Calculations with PBE in Quantum ESPRESSO are used to find the biaxial strain in the (100) plane at which Li2TiO3 (C2/c) has a volume per atom of 9.28 Å³. A deviation of up to 0.02 Å³ is accepted. Only -1, 0, +1 and +2 % are possible as settings for the runs.

The search starts at 0 %. The result is 9.04 Å³. So far the result is too low. It is known that stretching a crystal usually gives it more volume. This points to +1 % as the next setting, which gives 9.16 Å³. By a linear estimate from the last two runs, the target lies at about +2.0 %. The next run uses the nearest setting, +2 %, and gives 9.28 Å³. This result is close enough to the target, so no further run is needed.